Using HSE06 in VASP, we search for the strain along the line at right angles to a shortest lattice vector under uniaxial stress that gives ZrSnSe3S (single layer) a minimum direct gap of 1.362 eV, within 0.007 eV. The calculations used crystal structures that had been relaxed beforehand with r2SCAN. The choice is limited to -1, 0, +1 and +2 %, because runs were possible only at these settings.

At 0 %, the first calculation gives 1.268 eV. Too low so far, and with only one run the direction is not known. A second run at +2 % gives 1.403 eV.

The last two runs give a linear estimate of about +1.4 %. The nearest setting to this is +1 %, where the result is 1.364 eV. The result lies close enough to 1.362 eV to count as a match, and the search stopped here.